The question here is which of 12 films that contain bismuth has an ionisation energy of 7.377 eV, to within 0.100 eV. I calculated the ionisation energy of the candidates one after another with r2SCAN, using the unnamed code. Table 1 lists the mean nearest-neighbour distance of each candidate, taken from earlier calculations.

| candidate | crystal structure | film | mean nearest-neighbour distance (Å) |
|---|---|---|---|
| Sr2ScBiO6(11-20) | R-3 | 8.7 Å | 2.106 |
| CdSiBi2(110) | I-42d | 11.5 Å | 2.723 |
| SrAgBiSe3(010) | P2_1/m | 4.2 Å | 2.697 |
| Sr2Ca2BiSbO(100) | I4mm | 4.8 Å | 2.704 |
| MoBiF6(10-10) | R-3 | 4.9 Å | 2.067 |
| LaBiTeO2(100) | I4mm | 8.1 Å | 2.382 |
| GaBiTeO6(11-20) | P312 | 10.4 Å | 1.936 |
| BaSrBiCl(110) | P4/mmm | 9.9 Å | 3.279 |
| GaBi(110) | zinc blende | 9.0 Å | 2.738 |
| NaBiS2(11-20) | R-3m | 12.2 Å | 2.655 |
| La5Bi5S2O18(001) | – | 10 Å, S at the surface | 2.162 |
| Li9Bi2Sb(001) | Immm | 21.0 Å | 2.799 |

Within films that contain bismuth, earlier calculations show that the ionisation energy mostly moves against the mean nearest-neighbour distance, such that a larger mean nearest-neighbour distance means a lower ionisation energy. The search followed this trend.

My first calculation was for Sr2Ca2BiSbO(100), giving 3.084 eV.

The result lies below the target, which calls for a smaller mean nearest-neighbour distance. I took GaBiTeO6(11-20), at 1.936 Å, and its calculation gave 7.310 eV.

With this result inside the tolerance, I identified this crystal as the one sought.